### Search over strain along a shortest lattice vector under uniaxial stress for a given mean nearest-neighbour distance of PtSnSeS3 (single layer)

The aim is to find the strain along a shortest lattice vector under uniaxial stress at which the mean nearest-neighbour distance of PtSnSeS3 (single layer) reaches 2.4594 Å, to within 0.0004 Å. This is answered with PBE calculations in GPAW 26.7.0. Runs may be carried out at 0, +1.5, +3 and +6 %, and at no other settings.

The search begins at +3 %, where the value is 2.4606 Å.

It is known that stretching a crystal usually moves its atoms apart. With the present value too high, the search therefore moves to +1.5 %, which returns 2.4586 Å. The search ends without a match. Settings +1.5 % and +3 % are neighbours, and their results bracket the target of 2.4594 Å, yet both fall outside the tolerance. Of the two, +1.5 % comes closest, with 2.4586 Å, and linear interpolation puts the target at roughly +2.1 %.